# Searching crystals of three elements for a chosen Young's modulus

The question is which of 12 crystals of three elements has a Young's modulus of 157.52 GPa, within 10.00 GPa. The Young's modulus is calculated for one candidate at a time with PET-MAD-S 1.6 in UPET.

Earlier calculations provide the volume per atom for all candidates. The table gives them.

| candidate | volume per atom (Å³) |
|---|---|
| Mg3ScAg4 (Im-3m) | 18.660 |
| Pb5Te4Se (C2/m) | 34.010 |
| Sn3Se2S (Immm) | 26.529 |
| CuAg5Sn6 (R-3) | 22.508 |
| TiTaCu6 (Pmm2) | 12.825 |
| AlIn2F9 (P-3m1) | 15.473 |
| Ti4VN5 (Immm) | 9.354 |
| NaAgCl2 (R-3m) | 21.889 |
| YSc2N3 (P4/mmm) | 12.533 |
| Sc4CN3 (Pm-3m) | 11.579 |
| Si4Ge7Sn3 (R3m) | 24.461 |
| Cd5PbTe6 (C2/m) | 29.235 |

This search draws on earlier results for crystals of three elements. In those, the Young's modulus was mostly lower when the volume per atom was larger. The next candidate is chosen accordingly.

For Sc4CN3, the first candidate, the Young's modulus is 349.84 GPa. The target is lower. Hence CuAg5Sn6 is tried, whose volume per atom is larger at 22.508 Å³. Its value is 32.97 GPa. The last two results, joined by a straight line, suggest a volume per atom of about 18.212 Å³. Among those left, Mg3ScAg4 (18.660 Å³) is closest, and it gives 78.20 GPa. The linear estimate from the last two results is a volume per atom of roughly 11.912 Å³. YSc2N3, with 12.533 Å³, is the closest of those left, and its result is 333.84 GPa. If the last two results are joined by a straight line, the target corresponds to a volume per atom of roughly 16.759 Å³. Among those not yet calculated, AlIn2F9 (15.473 Å³) is nearest, and the result is 119.15 GPa. The last two results, joined by a straight line, suggest a volume per atom of about 14.948 Å³. Among those left, TiTaCu6 (12.825 Å³) is closest, and it gives 150.78 GPa. This crystal is the one that was looked for.